## Locating a target shear modulus within crystals that contain phosphorus

Among 12 crystals that contain phosphorus, one with a shear modulus of 66 GPa, within 1 GPa, is sought. The shear modulus is calculated for one candidate at a time at the SevenNet-0 level with SevenNet 0.13.0.

Below, the candidates are given with the formation energy known from earlier calculations.

| candidate | formation energy (eV/atom) |
|---|---|
| GaMo4P2C (P-3m1) | -0.362 |
| GaAlP2 (R3m) | -0.541 |
| In6AsP5 (C222) | -0.217 |
| GaIn6P7 (R3m) | -0.231 |
| AlGa3In6P10 (C2) | -0.304 |
| Al2PN (P3m1) | -0.734 |
| Al4SbAs2P (R3m) | -0.422 |
| Al3GaSbAs2P (Pm) | -0.403 |
| In6BiSbAs2P2 (C2) | -0.132 |
| Zr4Hf2P5C (P3m1) | -1.283 |
| In3TlP4 (P3m1) | -0.104 |
| Ga2In2SbP3 (Pm) | -0.224 |

In previous results for crystals that contain phosphorus, the formation energy and the shear modulus tend to move in opposite directions, so a higher formation energy is taken to indicate a lower shear modulus when candidates are selected.

For GaIn6P7, chosen as the starting candidate, the shear modulus is found to be 29 GPa. A lower formation energy is sought next because the value is too low, and Zr4Hf2P5C, with a formation energy of -1.283 eV/atom, gives 66 GPa. This result is within the tolerance, so this crystal was identified as the one sought.